Using PET-OMAD-S in UPET, I calculate the mean nearest-neighbour distance of 9 crystals of space group R3m that contain antimony one by one until one comes to 2.697 Å, within 0.010 Å.

The mean atomic mass is known for all candidates. The table below shows it.

| candidate | mean atomic mass (u) |
|---|---|
| Ga2In2Sb3As | 101.2 |
| In4SbP3 | 84.2 |
| Al4SbAsP2 | 45.8 |
| AlIn6Sb7 | 112.0 |
| AlInSbN | 69.4 |
| Ga4In3Sb2As5 | 88.7 |
| Ga2In5SbAs6 | 91.8 |
| GaIn4SbAs4 | 95.0 |
| Al2Ga3Sb3P2 | 69.0 |

Among crystals of space group R3m that contain antimony, earlier results show that a higher mean atomic mass mostly comes with a larger mean nearest-neighbour distance. So I use the mean atomic mass to decide which candidate to try.

1. The first candidate is Ga4In3Sb2As5, and its mean nearest-neighbour distance comes out as 2.548 Å.
2. I need a higher value, so I go to a crystal with a higher mean atomic mass. For Ga2In2Sb3As, with 101.2 u, I get 2.643 Å.
3. By a straight line through the two latest results, the target should lie at a mean atomic mass near 108.3 u. The remaining crystal closest to this is AlIn6Sb7 (112.0 u). Its result is 2.785 Å.

After three runs, I have not found the crystal I am looking for. The results so far and the rule that guided the search put its mean atomic mass between 101.2 u and 112.0 u, but none of the candidates I have not yet tried falls in that range. The closest result was for Ga2In2Sb3As, at 2.643 Å.